### Finding a crystal with a chosen energy above the bulk among sheets that contain cadmium

Among 10 sheets that contain cadmium, the aim is to find one whose energy above the bulk is 0.24 J/m², within 0.01 J/m². Each candidate is calculated in turn with PBE+D3(BJ) using Quantum ESPRESSO.

Earlier calculations give the layer spacing of each candidate, as listed below.

| candidate | form | layer spacing (Å) |
|---|---|---|
| CdBiClO2 | 2 layers | 6.037 |
| ZnCdBr2Cl2 | 2 layers | 6.121 |
| ZnCdBr4 | 2 layers | 6.285 |
| CaCdCl4 | 2 layers | 5.827 |
| ZnCdCl4 | 3 layers | 5.883 |
| ZnCd2Cl6 | 2 layers | 5.887 |
| CdHgBr4 | 2 layers | 6.326 |
| Cd2PCl | 2 layers | 6.879 |
| ZnCd3Cl8 | 2 layers | 5.908 |
| CdI2 | 4 layers | 6.859 |

In earlier results for sheets that contain cadmium, layer spacing and energy above the bulk have mostly risen together, a larger layer spacing going with a higher energy above the bulk. This helps decide which candidate to try.

The search starts with ZnCdBr2Cl2, whose energy above the bulk comes out as 0.21 J/m². The result is below the target. The next candidate, CdHgBr4, has a larger layer spacing of 6.326 Å and gives 0.21 J/m². To bring the value up, a crystal with a larger layer spacing is chosen: CdI2, at 6.859 Å. It gives 0.24 J/m². This crystal is the one that was looked for, so the search ends after three runs.